# Screening films with (110) faces for a target electron affinity

The task is to find, among 9 films with (110) faces, a crystal whose electron affinity is 2.17 eV to within 0.08 eV. Each candidate is calculated in turn with PW91, using SIESTA 5.4.2. The structures entering these calculations come from an earlier relaxation with PBE.

From earlier calculations we know the band gap of each candidate, and these values are collected in the table that follows.

| candidate | crystal structure | film | band gap (eV) |
|---|---|---|---|
| SiGe(110) | zinc blende | 7.9 Å, H-capped | 1.4 |
| Ga3AsP2(110) | – | 12 Å, As at the surface | 1.1 |
| InBi(110) | zinc blende | 4.8 Å | 0.8 |
| Lu2Si2O7(110) | C2/m | 10.6 Å | 4.2 |
| InAs(110) | zinc blende | 15.3 Å | 0.5 |
| CsKTe3(110) | Cmc2_1 | 13.9 Å | 0.6 |
| GaSb(110) | zinc blende | 11.0 Å | 0.5 |
| Rb2KCrF6(110) | Fm-3m | 9.5 Å | 1.9 |
| AlP(110) | zinc blende | 5.8 Å | 0.4 |

For films with (110) faces, earlier results suggest that a larger band gap mostly goes with a smaller electron affinity. This trend helps us decide which candidate to try next. We begin the search with GaSb(110), obtaining an electron affinity of 3.92 eV. The result lies above the target. Following the rule of thumb, we pick a crystal whose band gap is larger, namely Rb2KCrF6(110) (1.9 eV), and obtain 2.22 eV. The search among the crystals is complete, since this one meets the target of 2.17 eV.